**Tuning the minimum optical phonon frequency of Sn (I4_1/amd) by biaxial strain in the (001) plane**

The question is at which biaxial strain in the (001) plane the minimum optical phonon frequency of Sn (I4_1/amd) reaches 37 cm⁻¹, within 1 cm⁻¹. We answer it with PBEsol calculations in GPAW. The runs can only be carried out at the following settings: 0, +1.5, +3 and +4.5 %.

The starting point is +1.5 %, with a result of 41 cm⁻¹. The result lies above the target. Since one run gives no direction, we probe at 0 % and get 45 cm⁻¹. Drawing a straight line through the last two results, we expect the target near +3.0 %. The closest setting we can use is +3 %. It gives 37 cm⁻¹. Since this value is within the tolerance, we stop here, after three runs.